To find a crystal with a net spin moment per atom of 1.3 μB, within 0.1 μB, among 10 crystals of space group Pmmm, we calculate the net spin moment per atom of the candidates one by one, with PBE in VASP 6.6.1.

The following table lists the mean nearest-neighbour distance for each candidate, taken from earlier calculations.

| candidate | mean nearest-neighbour distance (Å) |
|---|---|
| MnNi3 | 2.49 |
| Fe2CoPt | 2.54 |
| TaNbVMoS8 | 2.39 |
| Nb2VWO8 | 2.00 |
| Fe2CoNi | 2.51 |
| MnFe2Co2Ni7 | 2.48 |
| CaFeO2 | 2.27 |
| Fe2CoPd | 2.54 |
| MnFePd5Pt | 2.74 |
| ZrVN2 | 2.20 |

We are guided by earlier results for crystals of space group Pmmm, in which those with a larger mean nearest-neighbour distance mostly show a larger net spin moment per atom.

First we calculate Fe2CoPd and obtain 1.9 μB. Too high. The next candidate, TaNbVMoS8, has a smaller mean nearest-neighbour distance of 2.39 Å and gives 0.1 μB. The straight line through the two most recent results meets the target at a mean nearest-neighbour distance near 2.49 Å. So MnNi3 is next, at 2.49 Å, and it gives 1.3 μB. The search is complete after three runs, since this crystal meets the requirement.